The density was to come to 6.1 g/cm³, within 0.1 g/cm³, for one of 15 crystals that contain cadmium. The candidates were calculated singly with rev-vdW-DF2 in VASP 6.6.1. The mean atomic mass of each candidate was already known and is listed below.

| candidate | mean atomic mass (u) |
|---|---|
| TiCd (P4/nmm) | 80.14 |
| CdSn5Se6 (Cmm2) | 98.32 |
| CdSnTeSe (P4/nmm) | 109.42 |
| CaCdTeO (Cmcm) | 74.02 |
| ZnCd2SnO4 (I4mm) | 59.11 |
| Mg5CdS6 (Cmm2) | 35.52 |
| CdSn5O6 (P4mm) | 66.83 |
| Mg2CdGeO4 (Cm) | 37.21 |
| Mg2CdSn5O8 (Pm) | 55.16 |
| Cd2CuCl2O2 (I4/mmm) | 55.89 |
| Zn3CdS4 (P4mm) | 54.60 |
| TiCdNiTe4 (R3m) | 104.20 |
| K2CdBr2F2 (P4/mmm) | 55.49 |
| CdPb5S6 (Cmm2) | 111.73 |
| CdSe (rock salt) | 95.69 |

Among crystals that contain cadmium, earlier results had shown that the density was mostly higher where the mean atomic mass was higher. The candidates were picked with this in mind.

For Zn3CdS4, the first candidate, the density came out as 4.3 g/cm³. Too low, so the search moved to a higher mean atomic mass, choosing CdSe at 95.69 u. It gave 6.9 g/cm³. By a straight line through the last two points, the target lay at a mean atomic mass of about 83.05 u. Among the remaining candidates TiCd was nearest (80.14 u) and gave 7.1 g/cm³. With TiCd, the result moved away from the target despite its mean atomic mass. The rule of thumb did not hold here, and the search went on. Being too high, the result pointed to a lower mean atomic mass. ZnCd2SnO4 (59.11 u) was calculated next and gave 6.3 g/cm³. Drawing a straight line through the last two results gave a mean atomic mass of about 53.85 u. Mg2CdSn5O8, at 55.16 u, was closest among those left and gave 5.2 g/cm³. This was too low, so a crystal with a higher mean atomic mass came next: Cd2CuCl2O2, whose mean atomic mass was 55.89 u. It gave 6.1 g/cm³. This was the crystal that was sought, and the search stopped after six runs.